**Search over shear strain between [0001] and [1-100] for a target mean nearest-neighbour distance in ScTlS2 (P6_3/mmc)**

Goal: a mean nearest-neighbour distance of 2.747 Å (within 0.003 Å) for ScTlS2 (P6_3/mmc), reached by changing the shear strain between [0001] and [1-100]. Calculations were done with r2SCAN in VASP 6.6.1. Runs were only possible at 0, +1.8, +3.6 and +5.4 %.

The first run, at +3.6 %, gave 2.728 Å. The value fell short of the target. To find the direction, we added a run at +5.4 % and obtained 2.717 Å. Drawing a straight line through the last two results put the target near +0.5 %. The closest setting we could use was 0 %. It gave 2.753 Å. With the target between the runs at 0 % and +3.6 %, we chose +1.8 % from the range between them. The result was 2.739 Å. Results for 0 % and +1.8 %, two neighbouring settings, enclosed the target of 2.747 Å. Both lay outside the tolerance, so the search stopped without a match. Of the two, 0 % was closer with 2.753 Å, and a linear estimate put the target at about +0.8 %.